Task: find which of 10 crystals that contain silicon has a band gap of 3.6 eV, within 0.1 eV. Band gap calculated one candidate at a time with PBEsol+D3 in SIESTA 5.4.2.

Earlier calculations give the following mean nearest-neighbour distance for the candidates.

| candidate | structure | mean nearest-neighbour distance (Å) |
|---|---|---|
| Ca3SiO | Imma | 2.48 |
| SrSiO3 | cubic perovskite | 1.98 |
| Si4GeC5 | R3m | 1.90 |
| Si4GeSnN8 | Pm | 1.77 |
| Si2GeN4 | P2_1/m | 1.75 |
| Mg6SiGe2 | Immm | 2.74 |
| ZnSiN2 | Pna2_1 | 1.81 |
| SiO2 | fluorite | 1.97 |
| SiGe3O8 | C2/m | 1.83 |
| CdCu2SiSe2S2 | Fmm2 | 2.27 |

Among crystals that contain silicon, those with a larger mean nearest-neighbour distance have mostly had a smaller band gap in earlier results, so the search uses mean nearest-neighbour distance as a guide.

Start with CdCu2SiSe2S2: 0.9 eV.

This is too low, so the next candidate has a smaller mean nearest-neighbour distance: Si2GeN4, with 1.75 Å. It gives 3.6 eV.

This crystal fits. No further candidates checked.